Looking among crystals of space group Pc for one with the wanted minimum optical phonon frequency

Using PET-OMat-S in UPET 0.3.1, the minimum optical phonon frequency of 8 crystals of space group Pc is calculated one at a time until one comes to 60 cm⁻¹, within 4 cm⁻¹.

The table below lists the bulk modulus for each candidate, taken from earlier calculations.

| candidate | bulk modulus (GPa) |
|---|---|
| HfNbO4 | 201.7 |
| La2ZnCu2Sn | 50.6 |
| AlGaAg2Te4 | 41.2 |
| Zn2GeSnN4 | 141.9 |
| Li2AlGaTe4 | 27.4 |
| Mg2GeSnN4 | 128.1 |
| HfWO4 | 178.9 |
| Zn2SiGeN4 | 176.0 |

For crystals of space group Pc, earlier results suggest that the bulk modulus and the minimum optical phonon frequency mostly rise together: a higher bulk modulus tends to mean a higher minimum optical phonon frequency. I chose the candidates with this in mind.

Starting with Zn2SiGeN4, the result was 127 cm⁻¹. That is too high, so the next candidate has a lower bulk modulus: La2ZnCu2Sn, with 50.6 GPa. It gave 33 cm⁻¹. The value is too low, so the next choice was Mg2GeSnN4, whose bulk modulus is higher at 128.1 GPa. It came out at 121 cm⁻¹. After three runs, the search has come up empty. Going by the results so far and the rule we used to steer it, the crystal we want should have a bulk modulus between 50.6 GPa and 128.1 GPa, but none of the remaining candidates falls in that range. The closest we got was La2ZnCu2Sn, at 33 cm⁻¹.